The search is among 8 films that contain mercury. The target is an electron affinity of 4.5 eV, within 0.1 eV. Calculations are made singly, with LDA in SIESTA 5.4.2. Relaxation of the structures was done beforehand, with PBE. Earlier calculations give the following values of band gap for the candidates.

```
candidate            crystal structure                    film  band gap (eV)
Zn2Hg3Te3Se2(11-20)                R3m                   4.5 Å           1.87
CdHgS2(11-20)                     P3m1                   8.4 Å           1.45
HgTe(10-10)                     P3_221                  15.1 Å           0.93
Sr3Hg2PbCl12(11-20)                  –  8 Å, Hg at the surface           2.42
ZnHg2Te2Se(100)                  I-4m2                   6.7 Å           1.01
ZnHg2SeS2(11-20)                  P3m1                   8.3 Å           1.18
Cd2HgTe2Se(010)                   Imm2                   6.9 Å           1.16
MgCd3HgTe5(100)                   Imm2                   4.7 Å           1.89
```

The choice is guided by earlier results for films that contain mercury. In these, a larger band gap mostly went with a smaller electron affinity.

The first candidate is ZnHg2Te2Se(100). Its electron affinity comes out as 4.3 eV. The value is too low. The next candidate, HgTe(10-10), has a smaller band gap (0.93 eV). For it, 4.5 eV is obtained. The crystal sought has therefore been found.